For Ga3AsP2 (Imm2), we searched for the strain along [001] under uniaxial stress yielding a uniaxial stress of -0.7 GPa within 0.2 GPa, with each run calculated at the GFN1-xTB level in tblite. Runs can be carried out only at -2.4, -1.2, +1.2 and +2.4 %, with no intermediate settings.

The first run, at +1.2 %, gives 0.8 GPa. So far the value is too high. It is known that more stretching needs more tensile stress, and the search therefore continues with -2.4 %, for which we obtain -1.5 GPa. According to a linear estimate from the last two runs, the target is reached at about -1.1 %. At -1.2 %, the closest available setting, we find -0.8 GPa. This agrees with the target of -0.7 GPa within the tolerance, and the search therefore ends here.